# Finding the strain along [110] under uniaxial stress that gives TaP (I4_1md) a chosen mean nearest-neighbour distance

We seek the strain along [110] under uniaxial stress at which TaP (I4_1md) has a mean nearest-neighbour distance of 2.5058 Å, to within 0.0005 Å, and determine it with PBEsol calculations in SIESTA. For this question the available settings are -0.8, 0, +0.8 and +1.6 %, and the answer must be drawn from among them.

At +1.6 %, the starting point, the result is 2.5148 Å. It helps here to recall that stretching a crystal usually moves its atoms apart. The value obtained so far is too high, so the next run uses 0 %, on the side this indicates, and yields 2.5114 Å. Continuing in the same direction to −0.8 %, since the last step fell short, we find 2.5055 Å. The target of 2.5058 Å is thus met within the tolerance, and the search ends.